# Matching a required mean nearest-neighbour distance within crystals of space group P-4m2

This entry searches 11 crystals of space group P-4m2 for a mean nearest-neighbour distance of 2.695 Å within 0.030 Å, calculating one candidate at a time by PBE in Quantum ESPRESSO 7.5.

Each candidate's mean atomic mass is given below. These values are known before the search starts.

```
candidate	mean atomic mass (u)
La2ZnAgSb4	117.3
GaInP2	61.6
VFeN2	33.7
Zr3HfSe8	90.3
TiNb2Co8Mo	66.8
Mg2TeSe	63.8
ScTaN2F2	48.7
Mn2TeSe	79.1
Ti2HF	28.9
BiVO4	54.0
Al2BiAs	84.5
```

Earlier results for crystals of space group P-4m2 show that those with a higher mean atomic mass mostly have a larger mean nearest-neighbour distance, and I use this to guide the choice.

For Al2BiAs, the first candidate, the result is 2.588 Å.

The result stays under the target, so the next candidate should have a higher mean atomic mass. For Zr3HfSe8, with 90.3 u, I get 2.694 Å.

This is the crystal I was looking for.